### Tuning the lattice parameter b of TiSi2 (Cmcm) by share of Si replaced by Sb

Task: find the share of Si replaced by Sb at which TiSi2 (Cmcm) has a lattice parameter b of 13.55 Å (tolerance 0.06 Å). Method: PET-OMAD-S, in UPET. The admissible settings are 0, 5, 12.5 and 25 %, and no others.

First result, at 12.5 %, is 13.77 Å. Since the value is too high and one run cannot show the direction, the next run is at 5 %. It gives 13.51 Å. The result lies within the tolerance around the target 13.55 Å. The search stops after two runs. Interpolating between the runs gives about 6.15 % for exactly 13.55 Å.